The aim here is to find the pressure at which Co4Si3Ge (R3) attains a mean nearest-neighbour distance of 2.3284 Å, to within 0.0007 Å. The answer comes from calculations with PBE, run in CP2K. Within this study, a crystal can be computed at 0, 1.5, 3 and 4.5 GPa only.

A first calculation at 0 GPa yields 2.3335 Å.

It is well established that pressure usually brings the atoms closer together. As the current result was too high, the setting 3 GPa was the sensible next choice, and it returned 2.3263 Å.

A straight line through the previous two results meets the target at approximately 2.1 GPa. Running at the nearest available setting, 1.5 GPa, gives 2.3300 Å.

The target of 2.3284 Å lies between the results for 1.5 GPa and 3 GPa, two settings that sit next to each other, and both fall outside the tolerance. The better of them is 1.5 GPa, with 2.3300 Å. Were a setting between them available, linear interpolation indicates it would lie near 2.1 GPa.

For reference, all of the runs discussed so far are collected in the following table, in the sequence in which they were made.

```
pressure (GPa)  mean nearest-neighbour distance (Å)
0                                            2.3335
3                                            2.3263
1.5                                          2.3300
```